The task is to find the biaxial strain in the (110) plane at which the maximum zone-centre phonon frequency without LO shift of AlP (zinc blende) reaches 440.0 cm⁻¹, to within 2.0 cm⁻¹. Calculations with PET-OMat-S in UPET are used to answer it. Only the settings -3, -2, -1 and 0 % are available for calculation.

We began at -1 %, which gives 436.9 cm⁻¹. Too low, and the direction is not yet known, so a second point was taken at -2 %, giving 445.1 cm⁻¹. No setting meets the tolerance. The target of 440.0 cm⁻¹ lies between the results for -2 % and -1 %, which are neighbouring settings, but neither is close enough. The nearer is -1 %, at 436.9 cm⁻¹. A straight line between the two results reaches the target at about -1.4 %.